For Si3GeSn4 (Pm), a lattice parameter c of 7.574 Å is targeted, with a tolerance of 0.001 Å. The share of Sn replaced by Sb is varied, and each setting is calculated with SevenNet-l3i5 in SevenNet 0.13.0. Each calculation must use one of the settings 0, 6.25, 12.5 and 25 %. Settings outside this list are not available.

Starting at 25 %, the calculation returns 7.603 Å.

The first run was made at an extreme setting. Its result was too high. This left only the settings on one side as candidates. The next choice was 6.25 %, which gave 7.586 Å.

The last step went the right way but not far enough. The next run is at 0 %, further on. It gives 7.574 Å.

With this result, the target of 7.574 Å is met within the tolerance. The search is complete.